The question is which biaxial strain in the (001) plane brings the volume per atom of W2MoSi6 (C222) to 13.434 Å³, within 0.020 Å³. It is answered by PBEsol calculations carried out with VASP 6.6.1. Runs are available at -0.75, 0, +0.75 and +1.5 % and at no intermediate or further settings.

The run at 0 % is the first and gives 13.297 Å³. The result so far is too low. Since stretching a crystal usually gives it more volume, the next run used +0.75 %, which gave 13.433 Å³. This is within the tolerance, so the search ends after two runs.